This search looks for the pressure that brings the volume per atom of Al2Au2C3 (R3m) to 13.103 Å³, within 0.020 Å³, using r2SCAN in VASP. Calculations are available at 0, 1.5, 3 and 4.5 GPa and at no other settings.

At 0 GPa the result is 13.384 Å³.

Pressure lowers the volume per atom. With the current value too high, that points to 3 GPa, which gives 13.103 Å³.

This is within the tolerance, so the search ends.